### The pressure required for a prescribed change in volume per atom in Cs2LiLaCl6 (Fm-3m)

For Cs2LiLaCl6 (Fm-3m), I determine with PET-OMat-S calculations in UPET the pressure at which the change in volume per atom comes to -11.42 % within 0.50 %. Only the settings 1, 2, 3 and 4 GPa could be computed, so the answer has to be chosen from among them.

My first run, at 1 GPa, gives -4.72 %.
I began at an extreme of the setting range and obtained a value above the target. That left settings on one side only, and I continued with 3 GPa, which yielded -11.29 %.
This is close enough to -11.42 % to meet the tolerance, and I stopped there.